**Matching a target work function within films that contain carbon**

Which of these 10 films that contain carbon reaches a work function of 4.190 eV (within 0.040 eV)? We check one candidate after another with PBE calculations in GPAW 26.7.0. We start from the mean nearest-neighbour distance of the candidates, which earlier calculations have already provided.

```
candidate       crystal structure                     film  mean nearest-neighbour distance (Å)
WMoC(11-20)                   R3m                    4.5 Å                               2.0221
GeSiC2(110)                P4/mmm                    6.4 Å                               2.0572
SiGeC(010)                   C2/m                    5.1 Å                               1.7723
Zr2Ta3C5(001)                   –  11 Å, Zr at the surface                               2.2326
TaNbCN(010)                    Cm                    9.0 Å                               2.1481
TaVC2(10-10)                 R-3m                    4.4 Å                               1.9878
TaNbC2(010)                  C2/m                    9.5 Å                               2.1688
Hf2TaNbC4(110)             P4/mmm                   11.4 Å                               2.2081
MoC(10-10)              NiAs type                    7.6 Å                               2.1344
NbVC(11-20)                  P3m1                    6.1 Å                               2.0223
```

Earlier results for films that contain carbon show that those with a larger mean nearest-neighbour distance mostly have a smaller work function. We use that to pick the next candidate.

We start with TaNbC2(010), which gives 3.902 eV.

The result is below the target, so we move to a smaller mean nearest-neighbour distance and try MoC(10-10), at 2.1344 Å. It gives 4.524 eV.

From the last two results, a straight line suggests a mean nearest-neighbour distance of about 2.1529 Å. Among the remaining crystals, TaNbCN(010) with 2.1481 Å is closest. It gives 4.166 eV.

The result falls inside the tolerance, so this crystal is the one we were after.